The band gap of crystals of 5 elements: looking for a match

Here we ask which of 11 crystals of 5 elements comes within 0.100 eV of a band gap of 0.963 eV. Calculations with r2SCANh in VASP are run for one candidate after another. The atomic positions and cell shapes were relaxed in advance, using PBEsol. The table below lists the mean atomic mass of each candidate, which is already known.

\begin{tabular}{lr}
\hline
candidate & mean atomic mass (u) \\
\hline
SrMgHfPbO6 (Pmm2) & 59 \\
Li4TaV2BiO12 (R3) & 36 \\
Li2HgSiTeSe3 (Cc) & 76 \\
SrMgHfTiO6 (Pmm2) & 43 \\
Mg8Cd2TeSeS8 (Pm) & 44 \\
ScAlGaInO6 (Cm) & 35 \\
KLaHfTiO6 (Pmm2) & 50 \\
Zn2Cd2TeSe2S (P3m1) & 84 \\
ScAlGaInN4 (Pm) & 39 \\
Li4Sc2BiSbS8 (P-1) & 44 \\
BaSrHfTiO6 (F-43m) & 55 \\
\hline
\end{tabular}

For crystals of 5 elements, earlier results point to an opposite trend: a higher mean atomic mass mostly means a smaller band gap. That trend guides our choice.

The first candidate is SrMgHfTiO6, and its band gap comes out at 3.991 eV.

The result is above the target. We therefore move to a higher mean atomic mass and try Zn2Cd2TeSe2S (84 u), which gives 0.854 eV.

The value lies below the target, so we turn to SrMgHfPbO6, whose mean atomic mass of 59 u is lower. It comes out at 2.550 eV.

The value lies above the target, so we turn to Li2HgSiTeSe3, whose mean atomic mass of 76 u is higher. It comes out at 1.890 eV.

At this point the search has run out of candidates. Based on what we have computed and on the rule we followed, a crystal with a mean atomic mass between 76 u and 84 u is what we need, yet no untried candidate has one. Of everything computed in four runs, Zn2Cd2TeSe2S came closest with 0.854 eV.